The search described here concerns the biaxial strain in the (001) plane at which the Drude plasma energy of Pt2Si (I4/mmm) attains 7.38 eV, allowing a deviation of 0.02 eV. It relies on calculations with PBEsol, run in the unnamed plane-wave code. Calculations can be performed only at the following settings: -1, -0.5, 0, +0.5 and +1 %.

The first run, at 0 %, gives 7.25 eV. This value is too low, and a single run does not indicate in which direction to proceed. A second run is therefore made at −0.5 %, giving 7.31 eV. A straight line through the last two runs reaches the target at about −1.08 %. The nearest available setting is −1 %, which gives 7.37 eV. The target of 7.38 eV is met at −1 %, where the result is 7.37 eV. In all, three runs were made.